Using PBEsol in VASP 6.6.1, we search for the biaxial strain in the (0001) plane at which the density of SiO2 (P3_121) equals 2.690 g/cm³, give or take 0.010 g/cm³. Calculations are available only at -2.4, -1.2, 0, +1.2 and +2.4 %, so the answer has to be one of these settings.

The first run, at 0 %, gives 2.579 g/cm³. With the value too low, the relevant fact is that stretching a crystal usually lowers its density. Accordingly the next run uses −1.2 %, giving 2.635 g/cm³. A straight line through the last two runs reaches the target at about −2.4 %. The nearest available setting is −2.4 %, which gives 2.693 g/cm³. The result is therefore acceptable and no further runs are needed.